# A crystal with a set density, sought among crystals that contain oxygen

Among 12 crystals that contain oxygen, one with a density of 8.262 g/cm³, within 0.200 g/cm³, is to be found. Candidates are calculated one at a time with PBEsol in VASP.

The mean atomic mass of each candidate is already known and is listed below.

\begin{tabular}{lrr}
\hline
candidate & structure & mean atomic mass (u) \\
\hline
WMoS3O & Imm2 & 65.33 \\
Ca2ZrTiO6 & P4/mmm & 31.52 \\
TaAlO4 & P2/c & 45.32 \\
LiTaO3 & Fd-3m & 47.18 \\
MgZn6O7 & R3m & 37.76 \\
SiPbO3 & cubic perovskite & 56.66 \\
Ni2CuO3 & C2/m & 38.15 \\
Mg3Zn4CdO8 & Pm & 35.93 \\
CO2 & P6\_3/mmc & 14.67 \\
ZrO2 & rutile & 41.07 \\
CrWMo2O12 & P4 & 38.73 \\
CeCu2BiSe2O2 & P4mm & 83.27 \\
\hline
\end{tabular}

Previous results for crystals that contain oxygen indicate that a higher mean atomic mass mostly comes with a higher density. Candidates were chosen with this in mind.

For WMoS3O, taken first, the density is 6.692 g/cm³.

To bring the result up, CeCu2BiSe2O2 is calculated next, with a higher mean atomic mass of 83.27 u. It gives 8.245 g/cm³.

This crystal is the one sought, and the search ends.